Goal: the biaxial strain in the (0001) plane at which the band gap of MgMoN2 (P6_3/mmc) reaches 0.543 eV, within 0.030 eV. Calculations use PBE in SIESTA. Calculations can be done for -2, -1, 0, +1 and +2 % and for no other settings.

First setting 0 %. The value comes out as 0.709 eV. Above target. With one point the trend is unknown, so -1 % is tried next. Result: 0.881 eV. By a straight line through the last two results, the target lies near +1.0 %. +1 % is the closest setting available. It yields 0.534 eV. The target was 0.543 eV. This result is within the tolerance. No further runs are needed.

Here are the runs, in the order in which they were done.

| strain (%) | band gap (eV) |
|---|---|
| 0 | 0.709 |
| -1 | 0.881 |
| 1 | 0.534 |